For GeO2 (P3_121), the biaxial strain in the (0001) plane is sought that yields a density of 4.15 g/cm³, with a tolerance of 0.02 g/cm³. Answers are obtained from HSE06 calculations carried out with the unnamed plane-wave code. In the present work, only the settings -3, -1.5, 0, +1.5 and +3 % were accessible to calculation.

An initial calculation at 0 % yields 4.12 g/cm³.
The value obtained so far is too low. Since stretching a crystal usually lowers its density, the next run used -3 %, which gave 4.32 g/cm³.
With the target enclosed by the results at -3 % and 0 %, we proceed to -1.5 %, which lies between them, and obtain 4.21 g/cm³.
With the target of 4.15 g/cm³ falling between the results for -1.5 % and 0 %, and no further setting available between them, the search ends without a result inside the tolerance. The nearest value, 4.12 g/cm³, is obtained for 0 %. By linear interpolation, the target would correspond to approximately -0.5 %.